In this exercise we ask at which biaxial strain in the (010) plane the band gap of Ti3GeO8 (Cmmm) reaches 1.340 eV, within 0.010 eV. We answer the question with PBE calculations in VASP. For this task, the runs have been set up at -2.4, -1.2, 0, +1.2 and +2.4 % and at no other settings.

As a starting point we take 0 %, and the result is 1.469 eV.

This is too high, and from a single run we cannot tell which way to go, so we make a second run at −1.2 %. It gives 1.523 eV.

A straight line through the last two runs reaches the target at about +2.9 %. The nearest available setting is +2.4 %, and it gives 1.335 eV.

Since the value now falls within the tolerance, no further runs are needed, and the search finishes after three runs.